Objective: identify which of 10 crystals of space group I4/mmm has a density of 4.74 g/cm³, within 0.20 g/cm³. The density is calculated for one candidate at a time with rev-vdW-DF2 in CP2K.

The mean atomic mass of each candidate is already known and is listed below.

| candidate | mean atomic mass (u) |
|---|---|
| Cs2CdSnBr2Cl4 | 80 |
| MoAs2 | 82 |
| NiCu2 | 62 |
| BaFe2P2 | 62 |
| Sn4PbTe4S | 122 |
| ScCo2Si2 | 44 |
| TiAl3 | 32 |
| Hg5Te4Se | 159 |
| Cs2PdI2Br4 | 105 |
| YAl8Cu4 | 43 |

The choice is guided by earlier results for crystals of space group I4/mmm: in these, the density is mostly higher where the mean atomic mass is higher. For TiAl3, the first crystal calculated, the density comes out as 3.36 g/cm³. Below target. Selecting a higher mean atomic mass: NiCu2, mean atomic mass 62 u, result 8.99 g/cm³. From a linear estimate, the target corresponds to a mean atomic mass near 39 u. YAl8Cu4, with 43 u, is the nearest remaining choice and gives 4.64 g/cm³. This is the crystal that was looked for. No further candidates are examined.